# A search over the pressure for a target Fermi velocity in LiMg (CsCl type)

The question here is at which pressure the Fermi velocity of LiMg (CsCl type) reaches 9.952 ×10⁵ m/s, within 0.006 ×10⁵ m/s. Calculations with r2SCAN in GPAW answer it. Since the calculations can only be done at 0, 1.5, 3 and 6 GPa, the question really comes down to which of these settings gets closest.

The first run, at 0 GPa, gives 9.910 ×10⁵ m/s.

Starting at an extreme setting has a useful consequence here: the value was too low, so every remaining candidate lies on the same side. The next run used 1.5 GPa and returned 9.954 ×10⁵ m/s. This result is within the tolerance, which ends the search.